We determine, with GLLB-SC calculations in GPAW, the strain along [11-20] under uniaxial stress that brings the band gap of Se (P3_221) to 0.95 eV within 0.01 eV. Before these calculations, all structures had been relaxed with PBE+D3(BJ). The available settings are limited to -0.8, 0, +0.8 and +1.6 %.

The first run, at +1.6 %, gives 1.00 eV. With the extreme setting already giving too high a value, only settings in one direction are left to test. Next is +0.8 %, with a result of 0.95 eV. The target value 0.95 eV is reached within the tolerance, which ends the search.